Here we search for the biaxial strain in the (001) plane that brings the volume per atom of ReMo3S8 (Imm2) to 17.454 Å³ within 0.040 Å³, using PBE+D3(BJ) in VASP. Keep in mind that runs are possible only at -1, 0, +1 and +2 %.

We start at 0 % and obtain 17.155 Å³. The value so far is too low. Since stretching a crystal usually gives it more volume, the next run uses +2 %, which gives 17.749 Å³. The linear estimate from the two latest results is about +1.0 %. The closest setting to that is +1 %, which gives 17.450 Å³. That is within the tolerance, and the search ends here.